### How the biaxial strain in the (0001) plane can bring MgZrB2O6 (R-3) to a wanted mean nearest-neighbour distance

In this section I look for the biaxial strain in the (0001) plane that brings the mean nearest-neighbour distance of MgZrB2O6 (R-3) to 1.5300 Å, within 0.0006 Å, with calculations done in UPET 0.3.1 at the PET-OMat-S level. Only the settings -2.25, -1.5, -0.75 and 0 % were available for the runs.

I started with a run at 0 %, which gives 1.5378 Å. It is known that stretching a crystal usually moves its atoms apart. As the current value was too high, this pointed towards -0.75 %, and that run returned 1.5338 Å.

A linear estimate from the last two runs puts the target near -1.46 %, so I chose the nearest available setting, -1.5 %, where the result is 1.5302 Å. This value is sufficiently close to the target, and so no further runs were needed.